This search finds the pressure that brings the change in volume per atom of GeTeO4 (Cmmm) to −6.4 %, with a tolerance of 0.3 %. All runs were done with PBEsol in GPAW. For this question, the choice is limited to 5, 10, 15 and 20 GPa, since those are the only settings at which runs are possible.

A first calculation at 5 GPa returns −2.5 %.

Starting from an extreme setting, the first result was too high. Settings on that side are exhausted by definition, so we move inward to 10 GPa. The result there is −4.6 %.

A straight line through the last two runs reaches the target at about 14.3 GPa. The nearest available setting is 15 GPa, which gives −6.5 %.

This is acceptably close to the target of −6.4 %, so the search is complete.